Runs with LDA in SIESTA determine at which biaxial strain in the (001) plane the strain normal to the plane of AlCuAgPt (Pmmm) comes to −1.9 %, within 0.2 %. Only the settings -1.6, -0.8, +0.8 and +1.6 % are accessible to the calculations.

We start at −1.6 % and obtain 1.9 %. Because a crystal that is stretched in a plane usually gets thinner across it, a value that is too high points to the next setting, −0.8 %. It gives 1.0 %. The last two runs, joined by a straight line, point to about +1.78 %. The nearest setting, +1.6 %, gives −2.0 %. The result meets the target of −1.9 % within tolerance, so the search stops here, after three runs.